The aim is to identify, among 10 crystals that contain indium, one whose Young's modulus equals 219.30 GPa within 6.00 GPa. Each candidate is calculated separately in UPET using PET-MAD-S 1.6. The table below shows the volume per atom of each candidate, as obtained in earlier calculations.

```
candidate    structure  volume per atom (Å³)
In2SbP              Cm                29.955
ZrHf3In6Au6      I-42m                19.732
Ba2VInO6        P4/mmm                13.599
ScInN2           I-42d                15.107
InSiP              R3m                23.735
InCuO2            R-3m                13.653
InB3As4          P-43m                17.102
InB5N6            P31m                 7.113
InAuSb2            R3m                31.748
V3InCu3Pd         P4mm                13.786
```

For crystals that contain indium, previous results show a tendency for the Young's modulus to be lower where the volume per atom is larger. This is used to guide the search. The first candidate is V3InCu3Pd, whose Young's modulus comes out as 148.91 GPa. Too low. The search turns to InB5N6, whose volume per atom of 7.113 Å³ is smaller, and finds 572.13 GPa. A linear estimate from the two most recent results places the target near a volume per atom of 12.676 Å³. The closest remaining candidate is Ba2VInO6 (13.599 Å³), which yields 222.47 GPa. The result is within the tolerance, and the search ends with this crystal.